# Screening crystals of space group P2/m that contain carbon for a target density

The search covers 13 crystals of space group P2/m that contain carbon for a density of 4.10 g/cm³, within 0.40 g/cm³. Each candidate is run separately with PBE in VASP. Already known for all candidates is the mean atomic mass:

| candidate | mean atomic mass (u) |
|---|---|
| Zr5TiV2C4N4 | 44 |
| HfTi2MoC4 | 52 |
| Nb2Mo2CN3 | 54 |
| TiTaC2 | 63 |
| HfTaC2 | 96 |
| Si3C | 24 |
| AlAgB4C4 | 23 |
| GaAgB4C4 | 27 |
| InAgB4C4 | 31 |
| TlAgB4C4 | 40 |
| MgPbB4C4 | 32 |
| ZrTi2VC2N2 | 36 |
| TaNbW2C4 | 86 |

For crystals of space group P2/m that contain carbon, earlier results suggest that the density is mostly higher where the mean atomic mass is higher, so the choice follows the mean atomic mass.

Starting with HfTaC2, the calculated density is 13.48 g/cm³. To come down, the next choice is MgPbB4C4, whose mean atomic mass of 32 u is lower. It gives 4.81 g/cm³. A straight line through the two latest results reaches the target at a mean atomic mass of about 27 u. Next is GaAgB4C4, the closest left at 27 u, giving 4.21 g/cm³. This crystal is the one the search was looking for.